Finding the biaxial strain in the (0001) plane for a target mean nearest-neighbour distance in AlGaIn2O6 (R3)

The question is at which biaxial strain in the (0001) plane the mean nearest-neighbour distance of AlGaIn2O6 (R3) reaches 1.98 Å, within 0.01 Å. Calculations with PBE in VASP answer it. Runs can be carried out at -1.2, 0, +1.2 and +2.4 % and at no other settings.

The search starts at 0 %. The result is 2.00 Å.

The current value is too high. From physics, stretching a crystal usually moves its atoms apart. The search therefore moves to −1.2 %. This run gives 1.98 Å. The result falls inside the tolerance. The search is complete.